Selecting crystals that contain germanium by band gap

Target: a band gap of 7.6 eV (within 0.2 eV) among 11 crystals that contain germanium. Candidates are calculated one at a time with GLLB-SC using GPAW. All crystal structures are those relaxed with PBEsol before the present runs.

The mean atomic mass is already known for each candidate:

| candidate | mean atomic mass (u) |
|---|---|
| Ge2SnO6 (C222) | 40.00 |
| TiSi2GeN4O2 (P1) | 26.47 |
| Ge3SnC4 (P3m1) | 48.08 |
| GeSnTe2 (Cm) | 111.63 |
| Si2Ge3Sn (I-4m2) | 65.46 |
| ZrSi3GeSnN8 (R3m) | 34.21 |
| Li4GeO4 (Cmcm) | 18.27 |
| HfTiGe2O8 (Pm) | 41.63 |
| GePbSeS (Pmc2_1) | 97.72 |
| Si5Ge (P3m1) | 35.51 |
| Ge3Sn3N8 (R-3m) | 49.01 |

Among crystals that contain germanium, a higher mean atomic mass has mostly gone with a smaller band gap in earlier results. The choice of the next candidate relies on this, within crystals that contain germanium only.

Starting with ZrSi3GeSnN8, the calculated band gap is 2.2 eV. This is too low, so a crystal with a lower mean atomic mass is next: Li4GeO4, with 18.27 u. It gives 7.5 eV. This crystal is the one sought, and the search ends after two runs.